**Which pressure gives Bi2TeO6 (Cmce) the right band gap**

The question here is at which pressure the band gap of Bi2TeO6 (Cmce) reaches 1.51 eV, within 0.01 eV. We'll answer it with LDA calculations in GPAW 26.7.0. The atomic positions and cells were relaxed with r2SCAN first. The runs are limited to 0, 3, 6 and 9 GPa, with nothing in between.

At 0 GPa, the result is 1.44 eV.
Here the first run already used the outermost setting and landed too low. With only one side left to try, we take 3 GPa, and the result is 1.51 eV.
That lands inside the tolerance around the target of 1.51 eV, so we stop.